The question is which of 10 single layers has an ionisation energy of 7.972 eV, within 0.200 eV. The ionisation energy is calculated for one candidate at a time with HSE06 in Quantum ESPRESSO 7.5. All structures had been relaxed beforehand, with r2SCAN.

From earlier calculations, the following values of band gap are available for the candidates:

\begin{tabular}{lr}
\hline
candidate & band gap (eV) \\
\hline
ZnBr2 & 4.7 \\
ZrBr2 & 1.1 \\
HfBr2 & 1.4 \\
CdBr2 & 4.3 \\
HfS3 & 1.8 \\
CdH2O2 & 3.7 \\
CdCl2 & 5.2 \\
NiH2O2 & 3.0 \\
FeCl3 & 3.1 \\
CdI2 & 3.5 \\
\hline
\end{tabular}

For single layers, earlier results indicate that the ionisation energy is mostly higher when the band gap is larger. This trend was applied when selecting candidates.

For ZrBr2, the first candidate, an ionisation energy of 4.756 eV is calculated.

The result is below the target. CdH2O2, whose band gap is larger (3.7 eV), is calculated next, and 5.421 eV is obtained.

With the result below the target, CdCl2 is calculated next, as its band gap of 5.2 eV is larger. This yields 8.902 eV.

Fitting a straight line to the last two results gives a band gap of about 4.8 eV. So ZnBr2 is next, at 4.7 eV. Its result is 7.806 eV.

This crystal matches the target of 7.972 eV within the tolerance and is taken as the result of the search.